The exercise asked which of 12 crystals of two elements had a bulk modulus of 82.45 GPa, within 6.00 GPa. The bulk modulus was calculated with PET-OMAD-S in UPET, one candidate at a time.

The volume per atom of each candidate was already known from earlier calculations and is listed below.

| candidate | structure | volume per atom (Å³) |
|---|---|---|
| Os7Re | P-6m2 | 13.94 |
| Ga2Au | antifluorite | 18.73 |
| Ag2Mo3 | C2/m | 15.65 |
| Nb3Pt | Pm-3n | 16.90 |
| AuSn | NiAs type | 22.49 |
| SrLa | P4/mmm | 41.32 |
| W3Si4 | I4/mmm | 13.68 |
| AlN | wurtzite | 10.47 |
| Ti5S4 | I4/m | 15.93 |
| YB2 | P6/mmm | 11.83 |
| Al3Ir | Pmm2 | 14.33 |
| Nb4W5 | P-3m1 | 16.45 |

Earlier data on crystals of two elements showed a larger volume per atom mostly paired with a lower bulk modulus. The next candidate was chosen with this in mind.

1. Starting with Nb4W5, we found a bulk modulus of 223.62 GPa.
2. Being too high, the result led to the choice of Ga2Au, a crystal with a larger volume per atom of 18.73 Å³, which yielded 84.37 GPa.

The value was close enough to 82.45 GPa, and the search stopped with this crystal.